Finding the pressure at which HfTiIr2Si4 (Pm) reaches a target lattice parameter b

For HfTiIr2Si4 (Pm), we look for the pressure that gives a lattice parameter b of 3.82 Å within 0.01 Å. Each run is a calculation with r2SCAN in the unnamed plane-wave code. Calculations can be carried out only at the following settings: 0, 1.5, 3, 4.5 and 6 GPa.

Starting at 0 GPa, the value comes out as 3.88 Å. The value obtained so far is too high. Since pressure usually shortens the lattice parameters, the next run uses 1.5 GPa, which gives 3.86 Å. From the last two runs, a linear estimate gives about 4.5 GPa. The next run is made at 4.5 GPa, the setting closest to it, with the result 3.84 Å. A straight line through the last two runs reaches the target at about 7.5 GPa. The nearest available setting is 6 GPa, which gives 3.82 Å. This agrees with the target of 3.82 Å within the tolerance, which concludes the search after four runs.